Search over strain along [111] under uniaxial stress for a target density in ZnO (zinc blende)

Below, the strain along [111] under uniaxial stress is varied for ZnO (zinc blende) until its density lies within 0.01 g/cm³ of 5.80 g/cm³. The calculations were done in GPAW with PBEsol. Calculations are available only at the following settings: -3, -1.5, 0, +1.5 and +3 %.

The first run, at 0 %, gives 5.73 g/cm³. We know that stretching a crystal usually lowers its density. With the value too low, the next run uses -3 % and gives 5.80 g/cm³. This meets the target within the tolerance. In total the search took two runs.